Among 8 crystals that contain aluminium, we seek one whose maximum atomic spin moment is 2.242 μB within 0.060 μB, calculating candidates one by one with LAK in VASP 6.6.1. The table below lists the density of states near the Fermi level of each candidate, taken from calculations carried out previously.

```
candidate              DOS within 0.2 eV of the Fermi level (states/eV per atom)
La2AlRuO6 (Fm-3m)                                                           0.34
NbMn2Al (Heusler)                                                           0.58
AlNi3 (Cu3Au type)                                                          0.44
AlCo (P6/mmm)                                                               0.47
AlCoNi (half-Heusler)                                                       1.15
AlCu2Mo (F-43m)                                                             0.32
AlCoPt (half-Heusler)                                                       1.25
NbAlCo2 (Heusler)                                                           0.20
```

In earlier results for crystals that contain aluminium, the densities of states near the Fermi level and maximum atomic spin moments have mostly risen together, a higher density of states near the Fermi level usually meaning a larger maximum atomic spin moment. The selection follows this pattern. For AlCoNi, the first crystal calculated, the maximum atomic spin moment is 2.035 μB. To raise the result, a candidate with a higher density of states near the Fermi level is needed, and AlCoPt (1.25 states/eV per atom) is calculated next, giving 2.230 μB. The target of 2.242 μB is matched to within the tolerance, and the search among the crystals stops here.